We look for the biaxial strain in the (0001) plane that gives Co3Ni2Pd2 (R3m) an in-plane stress of −6.73 GPa, within 0.60 GPa, using PET-OMat-S calculations in UPET 0.3.1. For this exercise, the available settings are limited to -1.6, -0.8, +0.8 and +1.6 %.

We start at +0.8 % and obtain 2.94 GPa. So far the result is too high, and it is known that more stretching needs more tensile stress. The search therefore continues with −1.6 % and obtains −6.80 GPa.

Since this is within the tolerance, no further runs are needed. In total the search took two runs. For exactly −6.73 GPa, interpolation between the runs gives a setting of about −1.583 %.